At which strain along [1-100] under uniaxial stress does NaSn2As2 (R-3m) reach a volume per atom of 25.589 Å³, within 0.020 Å³? This is determined by calculations with PBEsol in VASP 6.6.1. Runs exist for -1.2, 0, +1.2 and +2.4 % only. Other settings are not covered.

At -1.2 %, the first calculation yields 25.349 Å³. Value so far: too low. Physically, stretching a crystal usually gives it more volume. The search therefore moves to +1.2 %, with the result 25.581 Å³. The result matches 25.589 Å³ within the tolerance. The search ends after two runs.